**A target minimum direct gap among crystals of space group P-6m2**

Among 10 crystals of space group P-6m2, we search for one with a minimum direct gap of 2.5 eV within 0.1 eV, calculating each candidate separately with rVV10 in VASP 6.6.1.

Earlier calculations provide the volume per atom of each candidate, as listed below.

```json
[
  {"candidate": "WMo3Te8", "volume per atom (Å³)": 26.736},
  {"candidate": "AlN", "volume per atom (Å³)": 12.843},
  {"candidate": "GeSnC2", "volume per atom (Å³)": 18.203},
  {"candidate": "YPbPI2", "volume per atom (Å³)": 42.513},
  {"candidate": "WMo3Se8", "volume per atom (Å³)": 21.447},
  {"candidate": "BeSnS2", "volume per atom (Å³)": 24.665},
  {"candidate": "YPbAsI2", "volume per atom (Å³)": 44.885},
  {"candidate": "YPbSbI2", "volume per atom (Å³)": 50.919},
  {"candidate": "ZnSnS2", "volume per atom (Å³)": 27.939},
  {"candidate": "AlB3N4", "volume per atom (Å³)": 10.604}
]
```

Among crystals of space group P-6m2, a larger volume per atom has mostly come with a smaller minimum direct gap in earlier results. The search used this to decide which candidate to try. The first candidate is GeSnC2, and its minimum direct gap comes out as 1.0 eV. Because this is too low, we move to a smaller volume per atom and calculate AlB3N4, whose volume per atom is 10.604 Å³. This gives 2.5 eV. The search stopped here, since this crystal gives the required value within the tolerance.